Among 8 crystals with the half-Heusler structure that contain arsenic, the aim is to find one whose Fermi velocity equals 7.22 ×10⁵ m/s to within 0.08 ×10⁵ m/s. Candidates are calculated one after another with LDA in VASP. The mean atomic mass of each candidate is already known and is listed below.

```
candidate  mean atomic mass (u)
NiGeAs                       69
PtGeAs                      114
GaNiAs                       68
FeSiAs                       53
PdGeAs                       85
PdSiAs                       70
NiSiAs                       54
CuGeAs                       70
```

Among crystals with the half-Heusler structure that contain arsenic, a higher mean atomic mass mostly goes with a higher Fermi velocity, according to earlier results. The search makes use of this. For PdSiAs, the first candidate, the calculation gives 6.88 ×10⁵ m/s. To raise the value, the next candidate is PdGeAs, with a higher mean atomic mass of 85 u. Its result is 7.27 ×10⁵ m/s. This crystal matches the target 7.22 ×10⁵ m/s, so the search stops here after two runs.